I tried to determine the biaxial strain in the (001) plane at which BeTe (zinc blende) reaches a phonon-limited electron mobility at 300 K normal to the strained plane of 154.4 cm²/(V s), allowing a deviation of 5.0 cm²/(V s). All runs were done with PBEsol in Quantum ESPRESSO. For the mobility, the bands were fitted to HSE06 in VASP, and the electron–phonon couplings come from a GGA in Quantum ESPRESSO. Only -1.6, -0.8, 0, +0.8 and +1.6 % could be used as settings in my runs.

The first calculation was at 0 %, and the result was 458.2 cm²/(V s). Since the result was too high and a single run did not show the direction, I ran a second calculation at +0.8 %, which gave 155.3 cm²/(V s). The result is within the tolerance, which ended the search after two runs.